Calculations with r2SCAN in the unnamed code are used to identify which of 10 crystals of space group Imm2 that contain sulfur reaches an effective hole mass of 0.21 mₑ, within 0.01 mₑ. The candidates are treated one at a time. Earlier calculations provide the band gap of each candidate, as listed below.

```
candidate,band gap (eV)
Ag2GeTeS2,0.404
MgZn4S3O2,1.342
CdHg2S3,0.337
MgZn4S5,2.900
MgHg2S3,0.943
BeHg2S3,0.896
Cd3SeS2,1.304
ZnCdHgS3,1.051
Cd5TeSe3S,0.912
Zn3SeS2,2.314
```

For crystals of space group Imm2 that contain sulfur, earlier work suggests a general tendency: where the band gap is larger, the effective hole mass is mostly larger as well. The search makes use of this.

The first calculation, for ZnCdHgS3, yields 0.30 mₑ. Since the value is too high, the next candidate should have a smaller band gap. Ag2GeTeS2, with 0.404 eV, gives 0.19 mₑ. The last result lies below the target, which points to a crystal with a larger band gap. BeHg2S3, at 0.896 eV, produces 0.30 mₑ. No crystal emerged from this search. According to the results and the rule that steered it, the crystal in question ought to have a band gap of between 0.404 eV and 0.896 eV, but none of the candidates still untried lies there. The nearest value, 0.19 mₑ, belonged to Ag2GeTeS2.